## Determination of the biaxial strain in the plane normal to [001] at which NbAs (CsCl type) attains a target shortest interatomic distance

The aim was to find the biaxial strain in the plane normal to [001] for which the shortest interatomic distance of NbAs (CsCl type) equals 2.769 Å to within 0.001 Å. To this end, PBEsol calculations were run with the unnamed code. Calculations can be performed only at the following settings: 0, +0.96, +1.12 and +2.8 %.

The starting point was 0 %, for which 2.754 Å was found. So far the result is too low. It is known that stretching a crystal usually moves its atoms apart. Accordingly, +0.96 % is chosen as the next setting, and 2.767 Å is obtained. Drawing a straight line through the last two points yields about +1.11 % for the target. The next run was therefore performed at +1.12 %, giving 2.769 Å. The target of 2.769 Å is thus met within the tolerance, and the search is ended after three runs.